Search among crystals of space group C2 for a given minimum direct gap

Among 9 crystals of space group C2, one with a minimum direct gap of 1.729 eV within 0.200 eV is sought. rSCAN calculations in VASP 6.6.1, one candidate at a time. Geometries come from a relaxation with PBEsol.

Candidates and their known mean atomic mass:

```
candidate   mean atomic mass (u)
SnSiO4                        35
SiO2                          20
ZrSi2O6                       27
Li2TaNbO6                     38
YSc2Al3N6                     29
YSc2In3N6                     51
MgZn4CdTe6                    97
AgAsO2                        54
MgZn4CdO6                     41
```

For crystals of space group C2, earlier results link a higher mean atomic mass mostly to a smaller minimum direct gap. The choice of candidates follows this.

1. The first candidate, SiO2, gives 6.367 eV.
2. Above the target, so a higher mean atomic mass is tried next. MgZn4CdTe6, at 97 u, gives 1.838 eV.

This crystal is the one looked for, and the search ends here.